Picking out a crystal of wanted band gap from sheets that contain zirconium

Which of 9 sheets that contain zirconium has a band gap of 0.73 eV, within 0.04 eV? We calculate the band gap one candidate at a time with rVV10 in the unnamed plane-wave code. Below, each candidate is listed with its mean nearest-neighbour distance from earlier calculations.

| candidate | form | mean nearest-neighbour distance (Å) |
|---|---|---|
| Zr2Te3Se | 3 layers | 2.847 |
| ZrTaSn2Se8 | single layer | 2.690 |
| ZrHf2Se4S2 | single layer | 2.629 |
| ZrHfTeS3 | 5 layers | 2.626 |
| ZrS3 | single layer | 2.367 |
| ZrTiP2Cl2 | 3 layers | 2.508 |
| ZrSeS | 2 layers | 2.624 |
| Zr2TiWTe8 | 2 layers | 2.824 |
| Zr2Hf3SeS9 | 2 layers | 2.579 |

Guiding the search is a trend seen earlier in sheets that contain zirconium, whose members with a larger mean nearest-neighbour distance mostly show a smaller band gap.

A first run on ZrHfTeS3 yields 0.00 eV. Since the result falls short, the next pick has a smaller mean nearest-neighbour distance: ZrS3 at 2.367 Å, yielding 1.20 eV. The linear estimate from the last two results is a mean nearest-neighbour distance of about 2.468 Å. ZrTiP2Cl2, with 2.508 Å, is nearest among those left and gives 0.94 eV. A linear estimate based on the last two results gives a mean nearest-neighbour distance of about 2.622 Å. Of the remaining crystals, ZrSeS is closest at 2.624 Å, and its result is 0.73 eV. This crystal is the one sought, so the search ends after four runs.